Suppose we need the strain normal to the plane of GeSb2Te4 (R-3m) to be 0.7 %, within 0.1 %. Calculations with MACE-MPA-0 in MACE 0.3.16 tell us which biaxial strain in the (0001) plane achieves this. Calculations are available only at the following settings: -1, -0.5, +0.5 and +1 %.

The first run, at -1 %, gives 1.3 %. With the result too high, we can rely on a simple physical fact: a crystal that is stretched in a plane usually gets thinner across it. The setting that this suggests next is +0.5 %, and it gives -0.7 %.

The last two runs, joined by a straight line, suggest about -0.55 %. We therefore try -0.5 %, the nearest available setting, which gives 0.7 %. Since this agrees with 0.7 % within the tolerance, the search is complete after three runs.